Among 10 films that contain arsenic, we looked for one with an ionisation energy of 5.175 eV, within 0.020 eV. The ionisation energy was calculated with LDA in CP2K, candidate by candidate. We did not relax the structures here. That had been done earlier with PBEsol.

Earlier calculations gave the band gap of each candidate. The table lists them.

| candidate | crystal structure | film | band gap (eV) |
|---|---|---|---|
| Ga3In2As5(11-20) | R3m | 6.2 Å | 0.275 |
| Al3In2As5(11-20) | R3m | 6.2 Å | 0.378 |
| Ga5As4P(11-20) | R3m | 7.9 Å | 0.948 |
| GaIn2As2P(11-20) | P3m1 | 6.2 Å | 0.364 |
| InAs(10-10) | wurtzite | 3.7 Å | 1.345 |
| Ga4InAs2P3(010) | Cm | 4.0 Å | 1.630 |
| AlGa2SbAs2(11-20) | P3m1 | 4.1 Å | 1.508 |
| AlIn2As3(100) | Imm2 | 8.4 Å | 1.115 |
| Al4InAs2P3(100) | Imm2 | 8.0 Å | 1.100 |
| AlAs(10-10) | wurtzite | 17.4 Å | 1.526 |

Among films that contain arsenic, a larger band gap had mostly gone with a higher ionisation energy in earlier results. We used this to choose.

1. The search began with AlIn2As3(100), which gave 5.149 eV.
2. The value fell short, so we moved to a larger band gap. InAs(10-10), at 1.345 eV, gave 5.177 eV.

InAs(10-10) met the target with 5.177 eV. We stopped after two runs.